Calculations with vdW-DF-cx in SIESTA were used to determine the biaxial strain in the (100) plane at which Cd4TeSe3 (Cm) attains a density of 5.64 g/cm³, within 0.01 g/cm³. Only the settings -1.2, 0, +1.2 and +2.4 % are accessible in the present set of runs.

A first calculation at 0 % results in 5.69 g/cm³.

At this stage the result was too high. It is known that stretching a crystal usually lowers its density, so +2.4 % was chosen next, giving 5.56 g/cm³.

From a straight line through the two most recent points, the target lies at roughly +0.9 %. At +1.2 %, the closest setting available, we obtain 5.62 g/cm³.

Linear interpolation between the results for the adjacent settings 0 % and +1.2 % reaches the target of 5.64 g/cm³ at about +0.9 %, but no available setting lies there. Both results fall outside the tolerance, and the closer one, 5.62 g/cm³, belongs to +1.2 %.